Which pressure gives In4SiO8 (C2/m) a volume per atom of 11.622 Å³, within 0.090 Å³? Each run is a PET-OMAD-S calculation in UPET. The available settings are 0, 4, 8, 12 and 16 GPa, and no runs can be made at other values.

Initial setting 0 GPa gives 12.986 Å³. The last result is too high, and pressure lowers the volume per atom. The next run therefore uses 4 GPa and gives 12.327 Å³. On a straight line through the last two runs, the target falls at about 8.3 GPa. The run at 8 GPa, closest to that, gives 11.948 Å³. A straight line through the last two runs reaches the target at about 11.4 GPa. Nearest available setting: 12 GPa, giving 11.632 Å³. This meets the target within the tolerance, and no further runs are needed.

Runs, in the order made:

```
pressure (GPa)  volume per atom (Å³)
0                             12.986
4                             12.327
8                             11.948
12                            11.632
```